The question is this. At which biaxial strain in the (0001) plane does the mean nearest-neighbour distance of MoSeS (P6_3mc) reach 2.4602 Å, within 0.0008 Å? We answer it with calculations using PBE+D3(BJ) in VASP. Only a fixed set of settings can be run: 0, +0.75, +1.5 and +2.25 %.

We start at 0 %. The result is 2.4438 Å.
Here the result is too low. Since stretching a crystal usually moves its atoms apart, we can tell where to look rather than guess. The next run uses +0.75 %, and it yields 2.4490 Å.
A linear estimate from the last two runs puts the target at about +2.37 %. The closest setting we can use is +2.25 %, and it gives 2.4600 Å.
This meets the target of 2.4602 Å within the tolerance. The search took three runs.